On the pressure required for a prescribed lattice parameter c of CuScO2 (R-3m)

The aim is to identify the pressure for which CuScO2 (R-3m) exhibits a lattice parameter c of 16.9278 Å within 0.0040 Å. The calculations employ PBEsol as implemented in VASP 6.6.1. Runs could be performed exclusively at 0, 1.5, 3, 4.5 and 6 GPa, and no intermediate settings were considered.

A first calculation is made at 1.5 GPa, giving 16.9648 Å. The current value is too high. As pressure usually shortens the lattice parameters, the appropriate next setting is 3 GPa, for which the calculation returned 16.9467 Å. A straight line through the last two runs reaches the target at approximately 4.6 GPa. The nearest available setting, 4.5 GPa, gives 16.9296 Å. With 16.9296 Å at 4.5 GPa, the target of 16.9278 Å is reached after three runs.